The band gap of WMoSe2S2 (Pm) should come to 0.354 eV (tolerance 0.030 eV). The biaxial strain in the (001) plane is varied, and each setting is calculated with r2SCAN+rVV10 in VASP 6.6.1. All calculations start from structures relaxed with r2SCAN+D3(BJ). We can set up runs at 0, +1, +2 and +3 % and at no other setting.

Starting at 0 %, the calculation gives 0.867 eV. First run used the outermost setting, and the value was too high. That leaves settings on one side only. Next: +2 %, which gives 0.529 eV.

Drawing a straight line through the two latest results points to roughly +3.0 %. At +3 %, the nearest setting, the value is 0.367 eV. This meets the target of 0.354 eV. Search ends.